**Finding a crystal with a chosen density among crystals with the cubic perovskite structure that contain oxygen**

The task is to find, among 12 crystals with the cubic perovskite structure that contain oxygen, a crystal whose density is 9.5 g/cm³ within 0.1 g/cm³. The calculations use PET-OMat-S in UPET 0.3.1. They are done one candidate at a time. The table gives the known mean atomic mass of each candidate:

| candidate | mean atomic mass (u) |
|---|---|
| SrTaO3 | 63.31 |
| TlBiO3 | 92.27 |
| BaTiO3 | 46.64 |
| SrHfO3 | 62.82 |
| EuTiO3 | 49.56 |
| BaMoO3 | 56.26 |
| CaMnO3 | 28.60 |
| SrNbO3 | 45.70 |
| ScBiO3 | 60.39 |
| BaRuO3 | 57.28 |
| AlBiO3 | 56.79 |
| ZrGeO3 | 42.37 |

Earlier results for crystals with the cubic perovskite structure that contain oxygen show a trend. Those with a higher mean atomic mass mostly have a higher density. We use this to guide the choice.

Starting with ZrGeO3, we obtain 5.0 g/cm³. The result is too low. TlBiO3 has a higher mean atomic mass, namely 92.27 u. It comes out at 9.5 g/cm³. This crystal is the one sought. The search took two runs.